The task is to find the biaxial strain in its plane that gives Sn2TeSe (single layer) a minimum direct gap of 1.047 eV within 0.030 eV. Each run is an HSE12 calculation in VASP. Before these calculations, the structures had been relaxed with HSE06. The set of possible settings is fixed: -2.4, -1.2, 0, +1.2 and +2.4 %.

I started at 0 %, which gives 0.966 eV. This falls short of the target. A second run at −1.2 % is needed to see which way to move, and it gives 0.829 eV.

The straight line through the two most recent points crosses the target at about +0.7 %. Running at +1.2 %, the nearest option, gives 1.112 eV. The search ends without a match. The results for 0 % and +1.2 %, which are adjacent settings, bracket 1.047 eV, yet both miss the tolerance. Best is +1.2 % with 1.112 eV, and interpolating linearly gives about +0.7 %.